For Mg3ZnO4 (Pm-3m), we search for the pressure that yields a static permittivity of 11.9 within 0.2, running r2SCAN calculations in the unnamed plane-wave code. We restrict the runs to 0, 5, 10, 15 and 20 GPa, and no intermediate settings are computed.

A first run at 0 GPa returns 12.3.

With the first run at the edge of the range and its value too high, every remaining candidate lies on one side. The search turns to 5 GPa and obtains 11.2. The search ends without a match. Settings 0 GPa and 5 GPa bracket the target of 11.9, yet both miss it by more than the tolerance. The nearer result belongs to 0 GPa, at 12.3, and a straight line through the two results crosses the target at about 1.8 GPa.